Picking a crystal by its formation energy from crystals that contain copper

Among 11 crystals that contain copper, we want one whose formation energy comes to -0.3873 eV/atom, within 0.0200 eV/atom. The calculations use PBE in GPAW 26.7.0, one candidate at a time.

The table below lists the mean nearest-neighbour distance for each candidate, taken from earlier calculations.

| candidate | mean nearest-neighbour distance (Å) |
|---|---|
| CuIr3 (P-6m2) | 2.6861 |
| Co3Ni3Cu2 (P4mm) | 2.4921 |
| CuW (CsCl type) | 2.6300 |
| Mn2In8NiCu (P422) | 2.7659 |
| Al3Cu3Ir2 (P-6m2) | 2.4732 |
| CuIr2S4 (spinel) | 2.3482 |
| TiGaNiCu (P4mm) | 2.5736 |
| Al2Ga2Cu7 (P-6m2) | 2.4451 |
| CuAgAu2Sn2 (Cmcm) | 2.7635 |
| TiCu2PbSe4 (I-4) | 2.5075 |
| In3CuTe2S3 (P-62m) | 2.4566 |

Earlier results for crystals that contain copper show that those with a larger mean nearest-neighbour distance mostly have a higher formation energy. We use this to guide our choice.

The first candidate is Al3Cu3Ir2, which gives -0.3218 eV/atom.

Since the result is too high, the next candidate should have a smaller mean nearest-neighbour distance. We take Al2Ga2Cu7 (2.4451 Å) and get -0.1243 eV/atom.

Al2Ga2Cu7 moved us away from the target, which the rule of thumb did not predict. This shows that the mean nearest-neighbour distance is only part of the story. We continue the search. We are above the target, which points to a smaller mean nearest-neighbour distance. The next candidate is CuIr2S4, with a mean nearest-neighbour distance of 2.3482 Å, and it gives -0.3825 eV/atom.

This crystal meets the target of -0.3873 eV/atom, so no more candidates need to be checked. In total the search took three runs.